**Search over biaxial strain in the (001) plane for a target density of Hg4Se3S (P-43m)**

At which biaxial strain in the (001) plane does the density of Hg4Se3S (P-43m) reach 7.877 g/cm³, within 0.007 g/cm³? PET-MAD-S 1.6+D3(BJ) calculations in UPET answer this. Runs can be done only at -2.4, -1.2, 0, +1.2 and +2.4 %.

We start at 0 % and obtain 7.839 g/cm³. The value so far is too low. Since stretching a crystal usually lowers its density, the next setting is −2.4 %, which gives 7.928 g/cm³. From a straight line through the last two points, the target lies at about −1.0 %. At −1.2 %, the nearest available setting, the run gives 7.880 g/cm³. The result is close enough to 7.877 g/cm³, and the search ends here.